Target: band gap of MgO (rock salt) equal to 4.72 eV, tolerance 0.02 eV. Variable: uniaxial strain along z. Method: PBE. Program: the unnamed code. Runs are available only at the following settings: -3, -2.5, -2, -1.5, -1, -0.5, 0, +1.5, +2, +2.5 and +3 %.

Run 1, at +1.5 %: 4.30 eV. The value is too low, and the direction of change is not yet known. A second run at +2.5 % gives 4.20 eV. From a linear estimate the target lies at about -2.70 %. At -2.5 %, the nearest available setting, the value is 4.68 eV. A straight line through the two most recent results crosses the target at approximately -2.92 %. Calculated at -3 %: 4.72 eV. This is within the tolerance, and the search ends.